The question is which biaxial strain in the (0001) plane gives SiPbP2 (P3m1) a band gap of 0.443 eV, to within 0.030 eV. I answered it with LAK calculations in VASP 6.6.1. All structures had been relaxed with rev-vdW-DF2 before these runs. Runs are only available at -4.5, -3, -1.5 and 0 %.

I started at 0 % and got 0.634 eV.

The value from the first run, at the edge of the available settings, is too high. That leaves one direction only, and -1.5 % gives 0.448 eV. That is within the tolerance, so the search stops here.